Runs with SevenNet-l3i5 in SevenNet were made to find the biaxial strain in the (010) plane at which MgSiO3 (P2_1/c) had an in-plane stress of 3.298 GPa, within 0.300 GPa. Only the settings -1.6, -0.8, +0.8 and +1.6 % were available for the runs.

Starting at +0.8 %, the calculated value was 1.633 GPa.

Because more stretching needs more tensile stress, a result that was too low indicated which side to search next. The workflow ran +1.6 % and obtained 3.110 GPa.

The tolerance was met at this point, and the search ended.